# Determination of the biaxial strain in the (0001) plane at which ScInO3 (R3c) reaches a specified minimum direct gap

The question addressed here is what biaxial strain in the (0001) plane gives ScInO3 (R3c) a minimum direct gap of 3.006 eV, within 0.010 eV. It is answered by a sequence of PBE calculations in SIESTA 5.4.2. The calculations start from structures that had already been relaxed at the PBEsol level. Calculations are available only at the following settings: -2.4, -1.2, 0, +1.2 and +2.4 %.

The search begins at 0 %, where the result is 2.932 eV. Being too low, this value calls for a second run, since the direction cannot be inferred from one point. At +2.4 % the result is 2.757 eV. The straight line defined by the last two runs meets the target at approximately −1.0 %. The next run is therefore made at −1.2 %, the nearest available setting, giving 2.999 eV. The result is within the tolerance, so no further run is needed. In total, three runs were made.

Each of the preceding runs appears below, listed in the order of calculation.

```
strain (%)  minimum direct gap (eV)
0                             2.932
2.4                           2.757
−1.2                          2.999
```